To find the biaxial strain in the (0001) plane for which the density of LiAsO3 (R-3c) equals 3.85 g/cm³ within 0.01 g/cm³, we run a series of PBEsol calculations in VASP. The choice is restricted to the settings 0, +0.5, +1 and +1.5 %, since runs are possible at these values only.

The search begins at +0.5 %, with a result of 3.89 g/cm³. So far the value is too high. Since stretching a crystal usually lowers its density, the next run moves to the side that this points to, with +1 %, and gives 3.85 g/cm³. This is close enough to the target of 3.85 g/cm³, within the tolerance, and the search ends after two runs.